### Screening of crystals with the cubic perovskite structure that contain fluorine for a target longitudinal speed of sound

The question addressed is which of 13 crystals with the cubic perovskite structure that contain fluorine has a longitudinal speed of sound of 5.5 km/s, within 0.1 km/s. The longitudinal speed of sound is calculated one candidate at a time with PET-OMat-S in UPET 0.3.1. The following table lists the mean nearest-neighbour distance of the candidates, taken from earlier calculations.

```
candidate,mean nearest-neighbour distance (Å)
KPdF3,2.328
KZnF3,2.236
CsCaF3,2.481
KMgF3,2.194
CsSnF3,2.600
KNiF3,2.203
KCaF3,2.426
KSnF3,2.559
KCdF3,2.420
CaTlF3,2.443
RbCaF3,2.445
CsMnF3,2.380
KMnF3,2.308
```

In choosing candidates, use is made of earlier results for crystals with the cubic perovskite structure that contain fluorine, in which a lower longitudinal speed of sound was mostly found where the mean nearest-neighbour distance was larger.

1. A first calculation was made for RbCaF3, giving 5.0 km/s.
2. The value is too low. The search moves to a smaller mean nearest-neighbour distance. For CsMnF3, with 2.380 Å, the result is 4.5 km/s.
3. The result for CsMnF3 moved away from the target, against the rule of thumb, so the mean nearest-neighbour distance is evidently not all that counts. The search was continued. To bring the result up, a candidate with a smaller mean nearest-neighbour distance is needed. The next calculation is for KZnF3, with a mean nearest-neighbour distance of 2.236 Å, and gives 5.5 km/s.

This is the crystal that was looked for, and no further candidates are examined. In total, three runs were required.